Problem: for BaCdBiF (P4/nmm), which strain along [001] under uniaxial stress brings the band gap to 0.57 eV within 0.01 eV? Each trial is an r2SCAN calculation in the unnamed plane-wave code. The available settings are limited to -2, -1, 0, +1 and +2 %.

At 0 %, the first run gives 0.49 eV.
Too low. A single run does not tell the direction, so we try -2 % as well and get 0.40 eV.
A linear estimate gives about +1.8 %. The nearest setting that can be run is +2 %. It gives 0.57 eV.
This matches 0.57 eV within the tolerance, which ends the search.